At what thickness of a film with (110) faces does AlN (rock salt) reach an electron affinity of 3.10 eV, within 0.05 eV? I addressed this with a series of LAK calculations in VASP. The structures used here had been relaxed with r2SCAN in advance. Calculations can be carried out only at the following settings: 4.3, 10, 15.7 and 21.5 Å.

My first run used 21.5 Å and gave a value of 2.97 eV. My first run, at an end of the range of settings, fell short of the target. With every remaining setting on one side of it, I continued with 10 Å and obtained 3.11 eV. This is close enough to 3.10 eV to fall within the tolerance, so no further runs were needed.